## Fe2TeSe (P4mm): finding the biaxial strain in the (001) plane that gives the wanted density of states near the Fermi level

Goal: a density of states near the Fermi level of 0.868 states/eV per atom for Fe2TeSe (P4mm), within 0.005 states/eV per atom, by adjusting the biaxial strain in the (001) plane. Calculations: LDA, GPAW. All structures come from an earlier relaxation with rev-vdW-DF2. Runs are possible at -3.6, -2.4, -1.2 and 0 % and at no other settings.

The first run, at 0 %, gives 0.917 states/eV per atom. Since the starting setting was already an extreme one and the result was too high, I could only move in one direction. The next run, with -2.4 %, gives 0.840 states/eV per atom. Drawing a straight line through the last two results puts the target near -1.5 %. So next is -1.2 %, giving 0.870 states/eV per atom. The target of 0.868 states/eV per atom is met within the tolerance, and the search stops.